# Tuning the mean nearest-neighbour distance of PbTeO3 (P2_1/m) by changing the strain along [010] under uniaxial stress

We searched for the strain along [010] under uniaxial stress at which PbTeO3 (P2_1/m) had a mean nearest-neighbour distance of 2.007 Å, allowing a deviation of 0.001 Å. All runs used r2SCAN+rVV10 in VASP. We restricted ourselves to -2, -1, 0, +1 and +2 %, because no calculations could be carried out at any other setting.

We began with a run at -2 %, which gave 2.001 Å. At this point the value was too low. We knew that stretching a crystal usually moves its atoms apart, so we chose 0 % as the next setting, on the side that this pointed to. It gave 2.005 Å. A linear estimate from the last two runs put the target near +1.0 %. We used +1 %, the closest setting we could take, and obtained 2.007 Å. This was within the tolerance, so the search stopped here.